At which share of Ge replaced by Si does the density of GeSn (Imm2) come to 4.865 g/cm³, within 0.050 g/cm³? Calculations with PBE in VASP give the answer. Results can be looked up for the settings 0, 25, 50, 75 and 100 %, but not for any intermediate setting.

At 100 %, the first run gives 4.398 g/cm³. The first run was made at an extreme setting, and the result was below the target. Only one side of the range is left to try. With 75 % the value is 4.641 g/cm³.

The last two runs, joined by a straight line, point to about 52 %. The nearest available setting is 50 %. It gives 4.867 g/cm³. Since this is within the tolerance, the search is complete.